Crystals that contain indium with a specified elastic constant C33

Target: elastic constant C33 = 32 GPa ± 1 GPa. Candidates: 10 crystals that contain indium. Method: PBE+D3(BJ) in Quantum ESPRESSO 7.5, one candidate per run.

For each candidate, the formation energy is available from earlier calculations. The values are these:

| candidate | structure | formation energy (eV/atom) |
|---|---|---|
| In2SbI | P6_3mc | -0.1360 |
| GaInS2 | P-3m1 | -0.6341 |
| In4SeS3 | P3m1 | -0.5648 |
| LiInO2 | P4/nmm | -1.7134 |
| InSbI3Cl3 | P3 | -0.9042 |
| InSe | P-6m2 | -0.4784 |
| In2TeSe | R3m | -0.3575 |
| In2SeS | R3m | -0.5336 |
| InBAsN | P-6m2 | 0.4983 |
| InTe | P-6m2 | -0.2654 |

For crystals that contain indium, earlier results indicate that the elastic constant C33 is mostly lower where the formation energy is higher. The search uses this as a guide.

Starting with In2SeS, the calculated elastic constant C33 is 35 GPa. Too high. Next: InSe, with a higher formation energy (-0.4784 eV/atom). Result: 35 GPa. The value is above the target, which calls for a higher formation energy. InTe, at -0.2654 eV/atom, gives 32 GPa. This is the crystal sought. The search is complete after three runs.